# Matching a wanted Young's modulus among crystals of space group C2/m

Here the aim is to find, among 10 crystals of space group C2/m, one with a Young's modulus of 316.4 GPa, within 10.0 GPa. The calculations use PET-OMAD-S in UPET and cover one candidate at a time. For each candidate, the formation energy is already known from earlier calculations. The following table gives these values.

```
candidate   formation energy (eV/atom)
NbWSi4                         -0.5102
Y2Sc2GaN5                      -1.5285
Sn4Te2SeS                      -0.3632
Sc2AlGaN4                      -1.3893
K4AlAgSn2                      -0.1472
ZrHf5N6                        -1.9478
Hf2Nb5N7                       -1.4108
Y2Al2SiGe                      -0.7004
AlGa2Cu3S6                     -0.4997
Be3Cu                          -0.0676
```

Earlier results for crystals of space group C2/m show that those with a higher formation energy mostly have a lower Young's modulus. This guides the choice.

The search starts with Hf2Nb5N7. It gives 360.8 GPa.

This lies above the target. A crystal with a higher formation energy is tried next: Y2Al2SiGe, at -0.7004 eV/atom. The result is 144.3 GPa.

A linear estimate from the last two results places the target near a formation energy of -1.2651 eV/atom. The closest remaining candidate is Sc2AlGaN4 (-1.3893 eV/atom). It gives 318.6 GPa.

This is the crystal that was looked for. The search ends here.